## Crystals of space group R3m with a chosen minimum direct gap

Using SIESTA with PBEsol+D3, the minimum direct gap is calculated for one of 10 crystals of space group R3m after another, until one comes within 0.080 eV of 0.362 eV. Earlier calculations already give the volume per atom for every candidate, as listed here.

| candidate | volume per atom (Å³) |
|---|---|
| Ga4Se3S | 23.48 |
| Al4Se3S | 23.73 |
| In4Se3S | 28.03 |
| MgCdSe2 | 26.94 |
| AlTlAsP | 24.74 |
| Al4SbAsP2 | 22.98 |
| Al2SeS | 22.77 |
| MgGaInO4 | 11.76 |
| Al2O3 | 9.05 |
| Al2TeSe | 27.44 |

Earlier results for crystals of space group R3m show that those with a larger volume per atom mostly have a smaller minimum direct gap, which helps guide the choice.

The search starts with Al2SeS, which gives 2.358 eV. Since the result is above the target, a crystal with a larger volume per atom comes next. In4Se3S, at 28.03 Å³, gives 0.309 eV. That is close enough to 0.362 eV, which makes this the crystal the search was after.